# What strain along [100] under uniaxial stress gives AlCuS2 (I-42d) the mean nearest-neighbour distance we want?

We want the strain along [100] under uniaxial stress at which AlCuS2 (I-42d) has a mean nearest-neighbour distance of 2.2985 Å, to within 0.0004 Å, and we find it with PBE calculations in GPAW 26.7.0. Results can be obtained for 0, +1.5, +3 and +4.5 % and nothing in between.

We start at +3 % and get 2.3014 Å. The value so far is too high. Since stretching a crystal usually moves its atoms apart, the next setting to try is 0 %, which gives 2.2958 Å.

On a straight line through the last two points, the target sits at about +1.4 %. The closest setting available is +1.5 %, with a result of 2.2984 Å. That is within the tolerance, so the search ends here after three runs.